The task is to find which of 8 crystals of space group C2/m has a minimum direct gap of 4.061 eV, within 0.100 eV. Single-candidate runs with r2SCAN in VASP are used. The crystal structures were relaxed beforehand with PBEsol. For all candidates the mean atomic mass is available in advance, as listed below.

```
candidate	mean atomic mass (u)
WGe2O5	51.14
SiGe2SnO8	35.00
Y6ScInN8	50.33
WSn2O5	62.66
Bi4PIO4	105.78
CaZnO2	34.36
LiScZr2O6	33.03
WPb2O5	84.78
```

Earlier results for crystals of space group C2/m show that those with a higher mean atomic mass mostly have a smaller minimum direct gap. This guides the choice of candidates.

1. Run 1: WSn2O5, minimum direct gap 2.852 eV.
2. The result is too low. CaZnO2, with a lower mean atomic mass of 34.36 u, follows and gives 3.587 eV.
3. The value is below the target. The next candidate, LiScZr2O6, has a lower mean atomic mass (33.03 u) and gives 4.015 eV.

This is within the tolerance of the target, so this crystal is the one sought.